ScTaPb2O6 (Pmm2): which biaxial strain in the (001) plane gives a volume per atom of 13.61 Å³, to within 0.01 Å³? Calculations with PBEsol in CP2K 2026.2 should answer this. Calculations are limited to the settings -1, -0.5, 0, +0.5 and +1 %.

First run at -1 %: 13.47 Å³. 0 % next, because the value is too low and stretching a crystal usually gives it more volume. Result: 13.55 Å³. Moving on in the same direction to +0.5 %, since the last step fell short, gives 13.61 Å³. That meets the target of 13.61 Å³ within tolerance. No further runs needed.

Summary of the runs above, earliest first.

```
strain (%)  volume per atom (Å³)
-1                         13.47
0                          13.55
0.5                        13.61
```